Problem: find the strain along [010] under uniaxial stress for which the minimum direct gap of Zn2Cd4Te3Se3 (Cm) is 0.417 eV, within 0.008 eV. Method: calculations with PBE, carried out in VASP 6.6.1. We are restricted to runs at -3.6, -2.4, -1.2 and 0 %.

We start at 0 %. The result is 0.461 eV. Next comes −1.2 %, which gives 0.414 eV. It is chosen because the first run, made at the extreme setting, gave a value that was too high, so only settings on the opposite side are left to try. This meets the target of 0.417 eV within the tolerance, and the search ends. For exactly 0.417 eV, interpolation between the runs gives a setting of about −1.12 %.